# Searching among crystals of space group P3m1 for a wanted minimum direct gap

Our goal is a minimum direct gap of 0.583 eV, within 0.080 eV, and the candidates are 14 crystals of space group P3m1. Each is calculated separately with LDA using GPAW. Earlier calculations give the volume per atom of each candidate, and these values are listed in the table below.

| candidate | volume per atom (Å³) |
|---|---|
| Al3As2P | 21.590 |
| Al2Ga2Se3S | 22.934 |
| Mo2Te3Se | 22.566 |
| CdPbTe2 | 37.647 |
| Zn5HgTe6 | 27.718 |
| HfSeS | 22.033 |
| YGaSe3 | 25.093 |
| AlGaInP3 | 21.533 |
| Al4Te2SeS | 25.837 |
| LaLuO3 | 13.895 |
| Ga4TeSe3 | 24.845 |
| Mg6Te2SeS3 | 25.516 |
| MgZn3S4 | 19.281 |
| SiGe11 | 22.072 |

The choice of candidates is guided by what earlier results show for crystals of space group P3m1, namely that those with a larger volume per atom mostly have a smaller minimum direct gap.

1. Taking HfSeS first, we obtain 1.403 eV.
2. Since the value lies above the target, we turn to a crystal with a larger volume per atom, namely Al4Te2SeS with 25.837 Å³, and obtain 1.087 eV.
3. That result is too high, so a crystal with a larger volume per atom comes next: Zn5HgTe6, whose volume per atom is 27.718 Å³. It gives 0.539 eV.

With that, the search is over, since this crystal matches the target within the tolerance after three runs.